Dependence of the lattice parameter c of Fe2PdPt (Cmmm) on pressure

Calculations with PET-OMat-S in UPET are used to identify the pressure that brings the lattice parameter c of Fe2PdPt (Cmmm) to 2.631 Å, within 0.002 Å. For this purpose, computations are limited to the values 0, 2, 4, 6 and 8 GPa.

A first calculation is carried out at 4 GPa and returns 2.643 Å. It is known that pressure usually shortens the lattice parameters. As the value at this stage is too high, the search proceeds to 8 GPa, which gives 2.632 Å. The value falls within the accepted tolerance, which brings the search to an end after two runs.